# Finding the pressure that gives FeNi (CsCl type) the wanted volume per atom

Here's the question: at which pressure does the volume per atom of FeNi (CsCl type) reach 10.980 Å³, to within 0.030 Å³? We answer it with EAM calculations in LAMMPS. Here the choice is fixed in advance: a run is possible at 0, 2.5, 5 and 7.5 GPa and at no other setting.

Our first run is at 0 GPa, and it returns 11.563 Å³.

Here is the reasoning. The value is too high, and pressure lowers the volume per atom. Following that, we pick 2.5 GPa and get 11.345 Å³.

Put a straight line through the last two results and it crosses the target around 6.7 GPa. The closest setting on offer is 7.5 GPa, which gives 10.962 Å³.

And that does it. At 7.5 GPa the value is 10.962 Å³, close enough to 10.980 Å³, and it took three runs.